The target is a band gap of 0.648 eV, within 0.100 eV, among 9 crystals that contain aluminium. The band gap is obtained for one candidate at a time from PBE+D3 calculations in CP2K 2026.2. All values refer to crystal structures that had been relaxed with PBEsol in an earlier step.

For all candidates, the mean atomic mass is available beforehand. The values are as follows.

```json
[
  {"candidate": "AlGaS3 (Cm)", "mean atomic mass (u)": 39},
  {"candidate": "AlCu2Ag (P3m1)", "mean atomic mass (u)": 65},
  {"candidate": "Al2GaIn3N6 (Cm)", "mean atomic mass (u)": 46},
  {"candidate": "AlCu3 (P2_1/m)", "mean atomic mass (u)": 54},
  {"candidate": "AlInO3 (R3c)", "mean atomic mass (u)": 38},
  {"candidate": "NaLiAl2Se4 (C222_1)", "mean atomic mass (u)": 50},
  {"candidate": "AlGaAg2Se4 (I-4)", "mean atomic mass (u)": 79},
  {"candidate": "AlGaSbAs (P3m1)", "mean atomic mass (u)": 73},
  {"candidate": "Al4InP5 (R3m)", "mean atomic mass (u)": 38}
]
```

Among crystals that contain aluminium, a higher mean atomic mass has mostly gone with a smaller band gap in earlier results, and the search makes use of this.

1. Starting with AlGaS3, the calculation gives a band gap of 1.304 eV.
2. With the value too high, NaLiAl2Se4 is chosen next for its higher mean atomic mass of 50 u. Its result is 2.603 eV.
3. The value obtained for NaLiAl2Se4 departs from the target rather than approaching it. This shows that the mean atomic mass is not the only relevant factor, and further candidates are considered. With the value too high, AlGaAg2Se4 is chosen next for its higher mean atomic mass of 79 u. Its result is 0.715 eV.

The search is complete, since this crystal meets the target, 0.648 eV.